Here we search 16 crystals that contain tantalum for one whose formation energy comes to −2.6458 eV/atom within 0.1000 eV/atom. Calculations with PBEsol in the unnamed code are run for one candidate at a time. Here are the candidates with their mean atomic mass, which is known in advance.

```
candidate    structure  mean atomic mass (u)
Ti5Ta            P-62m                 70.05
TiTaV2O8            Cm                 38.22
TaB2          P6_3/mmc                 67.52
Ta2S5             Cmmm                 74.60
TaNb4Ru5          C2/m                105.79
Ta3Rh       Cu3Au type                161.44
Ta2WCN2          P-6m2                 97.63
Ta4Nb3MoC6          Pm                 83.61
Ta2V3CN4        I4/mmm                 58.28
TaWMo             Fmm2                153.58
TiTa4Al18W        Cmmm                 60.05
Ta6Al7            R-3m                 98.04
Ba2TaRuO6       P4/mmm                 65.27
Ta2VCN2           Amm2                 75.48
Ta3GaRu2        P4/mmm                135.79
TaV2MoSi4         Pmm2                 61.39
```

Our choice was guided by earlier results for crystals that contain tantalum, which show that those with a higher mean atomic mass mostly also have a higher formation energy.

We start with TiTa4Al18W. Its formation energy is −0.3105 eV/atom. The result is above the target. Following the rule of thumb, we turn to a lower mean atomic mass and try TiTaV2O8 (38.22 u), which gives −2.6928 eV/atom. This is the crystal we were looking for, so the search ends here after two runs.